# A crystal with a specified effective electron mass from among crystals that contain iodine

The aim was to identify, among 13 crystals that contain iodine, a crystal whose effective electron mass is 0.325 mₑ to within 0.010 mₑ, with each candidate calculated in turn by LDA in FLEUR. The geometries were taken from earlier relaxations performed with PBEsol. The following table collects the band gaps of the candidates, which are known from earlier calculations.

```
candidate           band gap (eV)
Cs2SnPbI6 (P4/mmm)            0.6
CuI (zinc blende)             1.1
Ba2IBrF2 (P4mm)               4.1
Li6IBrCl4 (Cmmm)              4.9
SrCaAsI (Pmm2)                0.5
BaIF (P4/nmm)                 3.7
Hg2IBr (I4mm)                 1.3
Rb3LiI4 (Pm-3m)               3.1
RbLi3I4 (Pm-3m)               3.2
In2IBr (Amm2)                 0.8
CsI (rock salt)               3.7
Cs3RbI4 (Im-3m)               3.3
Tl2SnPbI6 (P4/mmm)            0.5
```

The choice among the candidates is guided by earlier results for crystals that contain iodine, in which a larger band gap mostly came with a larger effective electron mass.

The first candidate is RbLi3I4, with a calculated effective electron mass of 0.307 mₑ. Since the result falls short of the target, we moved to a larger band gap and calculated Cs3RbI4 (3.3 eV), obtaining 0.317 mₑ. This crystal is therefore the one that was looked for, and the search ends after two runs.